# Finding the pressure that gives HfSnS4 (P-4m2) a chosen volume per atom

For HfSnS4 (P-4m2), the volume per atom should reach 20.04 Å³, within 0.10 Å³. The pressure needed is found with MACE-MPA-0 in MACE. The choice is limited to 0, 1.5, 3 and 6 GPa, since runs are possible only there.

The search starts at 3 GPa, which gives 20.93 Å³.

6 GPa comes next and gives 20.08 Å³. It was chosen because the value so far is too high and pressure lowers the volume per atom.

That lies close enough to the target of 20.04 Å³, and the search stops here.